Which of 11 crystals that contain arsenic has a density of 5.115 g/cm³, within 0.060 g/cm³? The density is calculated with PBE in the unnamed code for one candidate at a time. The mean atomic mass of each candidate is already known:

```
candidate,structure,mean atomic mass (u)
CdSnAs2,I-42d,95
CsVAs2Te7,C2,112
Sb2As2Te3S3,C2/m,87
GaIn2Sb2As,P3m1,103
Al2GaAsP2,Imm2,43
Li4Zn4AsP3,P-43m,38
NaAsTeS,Pmm2,64
In3B4Sb4As3,R3m,79
In6Sb3AsP2,P31m,99
AlIn7As2P6,C2,73
AlIn5As6,Cm,88
```

For crystals that contain arsenic, earlier results indicate that mean atomic masses and densities mostly rise together. Candidates are chosen accordingly.

First candidate: Al2GaAsP2. Its density is 3.318 g/cm³. The value is too low. GaIn2Sb2As, with a higher mean atomic mass of 103 u, comes next and gives 5.334 g/cm³. Linear estimate: target at mean atomic mass ≈ 96 u. The closest remaining candidate, CdSnAs2 at 95 u, gives 5.377 g/cm³. For CdSnAs2 the result moved the wrong way. This shows that mean atomic mass alone does not determine the outcome. The search continues. A candidate with a lower mean atomic mass should bring the value down. The next one is Sb2As2Te3S3, whose mean atomic mass is 87 u, and it gives 5.058 g/cm³. This crystal matches the target of 5.115 g/cm³. The search ends after four runs.